We search for the biaxial strain in the (10-10) plane that brings the strain normal to the plane of Li3N (P6/mmm) to -0.78 % within 0.10 %, using PET-MAD-S 1.6 in UPET 0.3.1. The setup permits calculations at -3, -1.5, +1.5 and +3 % and at no other settings.

The search begins at +1.5 %, which gives -0.40 %.

The current result is too high, and a crystal that is stretched in a plane usually gets thinner across it. The search therefore tries +3 % next and obtains -0.72 %. That meets the target of -0.78 % within the tolerance, and the search stops.